Matching a chosen effective electron mass within a set of crystals of space group Fm-3m

The question here is which of 13 crystals of space group Fm-3m has an effective electron mass of 0.112 mₑ, within 0.020 mₑ. We calculate the effective electron mass one candidate at a time, with PBEsol in FLEUR MaX-R8.1. We started from structures that had been relaxed with r2SCAN.

Here is the band gap for each candidate, as found in earlier calculations.

| candidate | band gap (eV) |
|---|---|
| Rb2SiF6 | 7.3 |
| Ca2SiGeO6 | 2.2 |
| Cs2NaYCl6 | 5.0 |
| HfTiPb2O6 | 2.4 |
| CaSiF6 | 7.5 |
| K3Sb | 0.7 |
| Tl2SiF6 | 4.8 |
| Ba2ZrTiO6 | 2.3 |
| Cs2NbSbO6 | 1.4 |
| LaTaSn2O6 | 1.2 |
| K2SiF6 | 7.6 |
| Ba2TaAsO6 | 2.3 |
| Ba2TaAlO6 | 3.6 |

The search draws on a trend seen in earlier results for crystals of space group Fm-3m: a larger band gap mostly comes with a larger effective electron mass. We start with Ba2TaAsO6, which gives 0.630 mₑ. The result is above the target. Next is K3Sb, whose band gap is smaller at 0.7 eV, and it comes out at 0.110 mₑ. That matches 0.112 mₑ within the tolerance, so this crystal is the one, found after two runs.